Find which of 9 crystals that contain platinum has an elastic constant C33 within 5 GPa of 168 GPa. Each candidate is calculated in turn, using SevenNet-0 in SevenNet 0.13.0. The candidates and their formation energies, as found in earlier calculations, are given in the table.

```
candidate	structure	formation energy (eV/atom)
FeNi3Pd3Pt	P-4m2	-0.03
Co6NiPt	P4/mmm	-0.01
Co2Cu4PdPt	P4mm	0.04
NiPtGe3	P3m1	-0.24
GaNiPt6	P4/mmm	-0.25
CoNiPt4Ru2	R-3m	0.10
GdPtBi	P4_2/mmc	-0.83
Co2PtSi6	I4/mmm	-0.47
FeNi6Pt	P4/mmm	0.00
```

For crystals that contain platinum, earlier results show the elastic constant C33 is mostly higher where the formation energy is higher. That points the way. The calculation for GdPtBi, taken first, gives 139 GPa. Too low, so Co2PtSi6 is tried next, with its higher formation energy of -0.47 eV/atom. Result: 170 GPa. The result agrees with the target of 168 GPa within the tolerance, so this is the crystal sought.